A chosen work function sought among films with (100) faces that contain antimony

Calculations with PBEsol in VASP 6.6.1, one candidate at a time, look for a work function of 3.561 eV within 0.050 eV among 8 films with (100) faces that contain antimony. Each candidate's mean nearest-neighbour distance is already known from earlier calculations:

```
candidate       crystal structure                    film  mean nearest-neighbour distance (Å)
OsSb2(100)                      –  9 Å, Sb at the surface                                 2.57
TiGaSb(100)                  Fdd2                   5.3 Å                                 2.60
NaZnSb(100)                P4/nmm                  11.0 Å                                 2.82
KNi2Sb2P2(100)               Immm                   9.4 Å                                 2.44
Ga5Sb4As(100)                 I-4                   4.8 Å                                 2.65
Cr2SbAs(100)               Pmn2_1                   5.5 Å                                 2.50
La2Sb(100)                 I4/mmm                   4.6 Å                                 3.18
NaMnSb(100)                P4/nmm                   8.7 Å                                 2.72
```

Earlier results for films with (100) faces that contain antimony show that a larger mean nearest-neighbour distance mostly goes with a smaller work function. This guides the choice of candidates.

First candidate: La2Sb(100), 2.755 eV. Below the target, so a smaller mean nearest-neighbour distance is tried next. NaZnSb(100), at 2.82 Å, gives 3.582 eV. This crystal is the one looked for, and the search ends here.